For Ta6CN5 (P2/m), the pressure is varied until the density comes to 14.78 g/cm³ within 0.01 g/cm³, with each run calculated by PBE in SIESTA. We can run the calculations at 0, 1.5, 3 and 6 GPa, and at no other settings.

A first run at 3 GPa comes out at 14.85 g/cm³.

Our value at this stage is too high, and pressure raises the density. The next setting is therefore 1.5 GPa, with a result of 14.78 g/cm³. This lies within the tolerance, so the search ends here.